Choosing the strain along [001] under uniaxial stress for a set uniaxial stress in Ge5SnTe4Se2 (Cm)

The question is which strain along [001] under uniaxial stress brings the uniaxial stress of Ge5SnTe4Se2 (Cm) to 0.7 GPa within 0.2 GPa. It is answered by runs with PBE in GPAW 26.7.0. Results can be obtained at -2, -1, +1 and +2 % only.

The first run, at +2 %, gives 1.2 GPa. So far the value is too high. It is known that more stretching needs more tensile stress. This points to +1 % as the next setting. The result is 0.7 GPa. The result is close enough to the target. No further runs are needed.